Identifying, among point defects in crystals that contain hafnium, a crystal of given substitution energy

The aim is to identify, among 12 point defects in crystals that contain hafnium, a crystal whose substitution energy is 7.9 eV within 0.2 eV. Candidates are calculated sequentially with PBEsol, using the unnamed code. The change in volume per atom of each candidate is known from earlier calculations and is listed below.

\begin{tabular}{lrrr}
\hline
candidate & crystal structure & defect & change in volume (\%) \\
\hline
Zr2Hf2CN3 & R3m & B-doped, cell of 32 atoms & 1.20 \\
Zr2HfTi2NbN6 & Amm2 & Sn-doped, cell of 24 atoms & 0.74 \\
Hf3Ge3N8 & Imm2 & C-doped, cell of 28 atoms & 1.29 \\
ZrHfTi2S8 & Pm & Ta-doped, cell of 24 atoms & 0.08 \\
HfNbCN & R3m & W-doped, cell of 28 atoms & -0.53 \\
Zr2HfTiO8 & P2 & F-doped, cell of 48 atoms & 0.66 \\
Zr5HfN6 & P2/m & C-doped, cell of 24 atoms & 0.66 \\
HfC & rock salt & Bi-doped, cell of 32 atoms & 2.07 \\
HfTa4C5 & R-3m & Zr-doped, cell of 40 atoms & 0.19 \\
ZrHfN & Pmn2\_1 & O-doped, cell of 24 atoms & -0.01 \\
HfTiGa2As2 & C2 & Nb-doped, cell of 36 atoms & 0.06 \\
HfTi4N5 & R-3m & C-doped, cell of 40 atoms & 0.34 \\
\hline
\end{tabular}

Earlier results for point defects in crystals that contain hafnium show that those with a larger change in volume per atom mostly have a higher substitution energy. This guides the choice of candidates.

For the first candidate, C-doped HfTi4N5, the substitution energy comes out as 1.7 eV.

As the result lies below the target, Bi-doped HfC is chosen next for its larger change in volume per atom of 2.07 %. It yields 8.0 eV.

The result agrees with the target of 7.9 eV within the tolerance, and this crystal is therefore the one that was sought.